The question here is which of 10 crystals that contain gallium reaches a formation energy of −1.9390 eV/atom, within 0.0900 eV/atom. Candidates are calculated one after the other with PBEsol, using Quantum ESPRESSO. Listed below is the volume per atom for each candidate, known from calculations carried out earlier.

| candidate | structure | volume per atom (Å³) |
|---|---|---|
| ScGa2Cu3O6 | C2/m | 11.438 |
| Mn4AlGa3 | Pmmm | 12.755 |
| Ga8GeSnO16 | P-1 | 11.268 |
| Zr3GaMo3Sn | R3 | 17.898 |
| Sr2GaSbO6 | Fm-3m | 12.239 |
| AlGaS3 | R-3c | 18.115 |
| BaHfGa2O6 | I-42m | 11.445 |
| AlGaSe3 | R-3 | 20.744 |
| ScGaBi2O6 | R-3 | 12.600 |
| YGa2InO6 | P-3m1 | 11.903 |

For crystals that contain gallium, the volume per atom and the formation energy have mostly risen together in earlier results. Those with a larger volume per atom tend to have a higher formation energy, and this guides the choice.

The search starts with AlGaSe3, whose formation energy turns out to be −0.6159 eV/atom.

The last result is too high, so a crystal with a smaller volume per atom is next: Zr3GaMo3Sn, whose volume per atom is 17.898 Å³. It gives −0.1716 eV/atom.

Zr3GaMo3Sn did not follow the rule of thumb: its result lies further from the target. The volume per atom is therefore not all that matters. The search goes on. To bring the result down, the search picks a crystal with a smaller volume per atom: Ga8GeSnO16 (11.268 Å³). It gives −1.8813 eV/atom.

This crystal fits the search, and no further candidates are needed.